### The pressure at which AuBiCl4 (Cmmm) reaches the target lattice parameter a

For AuBiCl4 (Cmmm), the lattice parameter a is to be brought to 8.69 Å, within 0.01 Å, by varying the pressure. Calculations with PBE+D3(BJ) in the unnamed plane-wave code supply the values. Runs can be performed at 0, 1.5, 3 and 6 GPa and at no other settings.

The search begins at 0 GPa, which gives 8.80 Å.
The current result is too high, and pressure usually shortens the lattice parameters. This points to 3 GPa as the next setting. The run there gives 8.68 Å.
This meets the tolerance. The search is complete.
Exactly 8.69 Å would correspond, by interpolation, to about 2.75 GPa.